# Screening crystals of space group P2/m that contain nitrogen for a target density

The task is to find, among 14 crystals of space group P2/m that contain nitrogen, a crystal with a density of 13.50 g/cm³, within 0.30 g/cm³. Candidates are calculated one at a time with PBE in VASP.

Each candidate is listed below with its mean atomic mass, which is already known.

```
candidate     mean atomic mass (u)
Hf2TiN3                         74
YScAlGaN4                       36
TiMo3N4                         49
Sc2AlGaN4                       30
YSc5N6                          33
NbMo3N4                         55
HfMo3N4                         65
WMoN                            98
FeMo3N4                         50
ScAlIn2N4                       45
HfV2MoN4                        54
Zr3Ti3V2C4N4                    39
ZrMo3N4                         54
Sc7AlN8                         28
```

As a guide, earlier data on crystals of space group P2/m that contain nitrogen show that the density is mostly higher for those whose mean atomic mass is higher.

The search starts with ScAlIn2N4, which gives 6.42 g/cm³.

The value lies below the target, so WMoN, whose mean atomic mass is higher at 98 u, is calculated next. It gives 13.34 g/cm³.

This lies inside the tolerance, which identifies this crystal as the one sought.